Lattice parameter a of MgCdS2 (P3m1) as a function of share of S replaced by Se

Target: a lattice parameter a of 7.355 Å (tolerance 0.020 Å) for MgCdS2 (P3m1), adjusted through the share of S replaced by Se. Method: PET-OMAD-S, UPET. The computed settings are restricted to 0, 25, 50, 75 and 100 %.

At 0 %, the first calculation yields 7.055 Å.
An end setting was used first and its value is too low. Only one side is left to search, and 25 % comes next, with 7.141 Å.
The target has not yet been reached in this direction. A run further on, at 50 %, gives 7.216 Å.
A straight line through the last two runs reaches the target at about 96 %. The nearest available setting is 100 %, which gives 7.385 Å.
With the target between the values at 50 % and 100 %, the next setting is 75 %. The result is 7.301 Å.
Between the adjacent settings 75 % and 100 % the result passes the target of 7.355 Å, but at neither setting is it within the tolerance. The best available setting is 100 % (7.385 Å). Interpolating linearly gives approximately 91 %.